Finding the thickness of a film with (10-10) faces that gives CoPdSn2 (P-3m1) a chosen mean nearest-neighbour distance

Calculations with PET-OMat-S, run in UPET, can tell us at which thickness of a film with (10-10) faces the mean nearest-neighbour distance of CoPdSn2 (P-3m1) comes to 2.595 Å, within a tolerance of 0.002 Å. The calculations can only be carried out at a fixed set of settings, namely 3.4, 6.8, 10.2 and 13.6 Å.

Starting at 3.4 Å, the calculation returns 2.562 Å. The first run already used a setting at one end of the available range, and its result came out too low. That leaves only settings on one side to try, so the next run uses 10.2 Å. It gives 2.596 Å. That result lies within the tolerance, and the search ends here, after two runs.